## How share of Ga replaced by Al controls the band gap of Ga6As3P2N (Cm)

For Ga6As3P2N (Cm), the band gap depends on share of Ga replaced by Al. Which value gives 0.73 eV, within 0.04 eV? r2SCAN calculations in VASP decide. Only a limited set of settings is available. It consists of 0, 16.7, 66.7, 83.3 and 100 %.

We start at 0 %. The result is 0.00 eV. At the end of the range, the first run gave a value that is too low. That leaves settings on one side only. Next is 66.7 %, which gives 0.35 eV. Closer, but not there. A run further on, at 83.3 %, gives 0.42 eV.

Still short of the target. Going further, to 100 %, gives 0.74 eV. This is within the tolerance. The search ends. Between the runs, an interpolation puts exactly 0.73 eV at about 99.5 %.